Using PET-OMAD-S in UPET, we calculate the mean nearest-neighbour distance of 11 crystals of space group C2/m one by one until a value of 2.048 Å, within 0.020 Å, is found. Below, each candidate is listed with its known mean atomic mass.

| candidate | mean atomic mass (u) |
|---|---|
| Sc2AlN3 | 26.49 |
| ZrHfSn2S8 | 63.63 |
| NbWSi4 | 64.85 |
| Zr5CN4 | 52.42 |
| ZrMo5N6 | 54.58 |
| Li2HF | 8.47 |
| ZrPtSn2Se8 | 96.29 |
| Sc5InN6 | 35.30 |
| Nb2W2Mo | 129.89 |
| MgAu2SnSe4 | 106.60 |
| ScInO3 | 41.55 |

The choice of candidates follows a trend from earlier results for crystals of space group C2/m: a higher mean atomic mass mostly comes with a larger mean nearest-neighbour distance.

1. We start with ZrMo5N6, which gives 2.148 Å.
2. The value is too high. We therefore turn to ScInO3, whose mean atomic mass is lower at 41.55 u, and obtain 2.049 Å.

This crystal is therefore the one sought, found after two runs.